Sought is the one among 10 crystals that contain tin whose band gap equals 1.61 eV within 0.10 eV. Each candidate is calculated in turn with HSE06 using VASP 6.6.1. The crystal structures were relaxed with r2SCAN+rVV10 before these calculations. Already available for all candidates is the mean atomic mass, listed here.

```
candidate          mean atomic mass (u)
SnO (wurtzite)                       67
TaSn2BiO6 (Pmm2)                     72
SnS (zinc blende)                    75
SnSb2Te2Se2 (R3m)                   111
CdSnTeSe (Pm)                       109
SnTe2 (P6_3mc)                      125
Sn8Te5S3 (Cm)                       105
Ge3SnO6 (R3)                         43
SnPBr (P3m1)                         77
PtSn3SeS7 (P3m1)                     71
```

For crystals that contain tin, earlier results point to a trend: a higher mean atomic mass mostly comes with a smaller band gap. The choice of candidates follows it. Starting with SnTe2, the calculation gives 0.00 eV. The next candidate, Sn8Te5S3, has a lower mean atomic mass (105 u), as the last result was too low. It gives 0.80 eV. According to a straight line through the last two results, the target corresponds to a mean atomic mass near 85 u. SnPBr, whose mean atomic mass of 77 u is closest among those left, yields 1.31 eV. The last two results, joined by a straight line, point to a mean atomic mass of about 61 u. Taking SnO (67 u), the closest remaining, gives 1.55 eV. The target of 1.61 eV is met within the tolerance by this crystal, and no further candidates are needed.